# Tuning the minimum direct gap of MgZnS2 (P-4m2) by biaxial strain in the (001) plane

Calculations with HSE06 in VASP are used to find a suitable biaxial strain in the (001) plane for MgZnS2 (P-4m2). The target is a minimum direct gap of 3.66 eV. The tolerance is 0.01 eV. The available settings are limited to -0.75, 0, +0.75 and +1.5 %.

Run one uses 0 %. It yields 3.79 eV. The result lies above the target. The direction of change is not yet known. The next run, at −0.75 %, gives 3.80 eV.

The search reverses direction. The next run uses +0.75 %. It yields 3.72 eV. The last two results define a straight line. This line meets the target at about +1.88 %. The next run uses the nearest setting, +1.5 %, and gives 3.66 eV. The target of 3.66 eV is reached within the tolerance. The search stops after four runs.